The question is which strain along [1-100] under uniaxial stress brings the minimum direct gap of BN (P6_3/mmc) to 3.60 eV, within 0.01 eV. Calculations with rVV10 in Quantum ESPRESSO answer it. The set of possible settings is limited to -1.5, -0.75, 0, +0.75 and +1.5 %.

At 0 %, the first result is 3.58 eV. The value is too low, and one run gives no direction. So the next run is at +1.5 %. It gives 3.53 eV. A straight line through the last two results points to roughly −0.60 %. The next run uses −0.75 %, the nearest setting. It yields 3.60 eV. This is close enough to 3.60 eV. The search is complete.